Search among crystals that contain indium for a target Debye temperature

I looked among 9 crystals that contain indium for a Debye temperature of 564 K, within 10 K. The Debye temperature was calculated for one candidate after another, with MACE-MPA-0 in MACE. Below, each candidate is listed with its known mean atomic mass.

```
candidate   structure  mean atomic mass (u)
GaInSe3           R32                 84.29
Na5InSe2S2       P2_1                 45.18
InCo4Bi         P-6m2                 93.26
Ga3InSb4        P-43m                101.38
ScAlIn2N4         R3m                 44.70
In8AsP7            R3                 75.64
Sc2Al3InN6         P1                 30.81
GaIn2Sb3         P3m1                110.77
Y2GaInS6        P-6m2                 55.47
```

For crystals that contain indium, earlier results indicate that a higher mean atomic mass mostly goes with a smaller value of Debye temperature, and I chose the candidates with this in mind. I started with GaIn2Sb3, which gives 195 K. Too low, so I looked for a lower mean atomic mass and took Na5InSe2S2 (45.18 u). The result is 202 K. That is too low, so I turned next to a crystal with a lower mean atomic mass: Sc2Al3InN6, whose mean atomic mass is 30.81 u. It gives 567 K. This crystal meets the target of 564 K, and I ended the search here.